Tuning the volume per atom of Li2Fe2AsP (P4mm) by strain along [001] under uniaxial stress

For Li2Fe2AsP (P4mm), we want the strain along [001] under uniaxial stress at which its volume per atom equals 13.514 Å³ within 0.010 Å³. Runs with PBEsol in GPAW settle this. Calculations were possible only at -2.25, -1.5, -0.75 and 0 %.

The search begins at 0 %, with a result of 13.681 Å³. The value so far is too high. Since stretching a crystal usually gives it more volume, the next setting should lie on the side that corrects this, so we try -0.75 %, which gives 13.613 Å³.

A linear estimate from the last two runs puts the target near -1.84 %, so we run at -1.5 %, the closest setting available, and get 13.549 Å³. The straight line through the last two points meets the target at roughly -1.91 %. At -2.25 %, the closest available setting, the result is 13.488 Å³. Neither -2.25 % nor -1.5 % brings the result within the tolerance, although the target of 13.514 Å³ lies between the two, and no setting sits between them. The best we can do is -2.25 %, which gives 13.488 Å³. Drawing a straight line between the two results, the target would be reached at about -1.93 %.